Which share of In replaced by Pb gives In2AsP (P-4m2) a lattice parameter a of 4.254 Å? The tolerance is 0.004 Å. Runs with GFN1-xTB in tblite 0.8.0 settle this. The permitted settings are 0, 6.25, 12.5 and 25 %. Runs at other settings are not possible.

At 6.25 % the result is 4.271 Å. The target is lower. With one run only, the way to go is unclear. The next run is at 12.5 %. It gives 4.285 Å. The value moved away from the target. A run at 0 %, on the other side, is made next. Its result is 4.252 Å. This is close enough to the target. No further runs are needed.

The runs are summarized below. The rows follow the sequence of calculations.

| share replaced (%) | a (Å) |
|---|---|
| 6.25 | 4.271 |
| 12.5 | 4.285 |
| 0 | 4.252 |